Which strain along [111] under uniaxial stress gives GaP (zinc blende) a density of 4.12 g/cm³, within 0.01 g/cm³? Runs with PBEsol in VASP 6.6.1 settle it. Only -2, -1, 0, +1 and +2 % are available as settings for the runs.

At 0 %, the first result is 4.17 g/cm³. The value so far is too high. Since stretching a crystal usually lowers its density, the next setting is +1 %, which gives 4.14 g/cm³.

A linear estimate based on the last two runs gives about +1.7 %. The closest setting available is +2 %, with 4.11 g/cm³. That meets the target 4.12 g/cm³ within the tolerance. Search complete after three runs.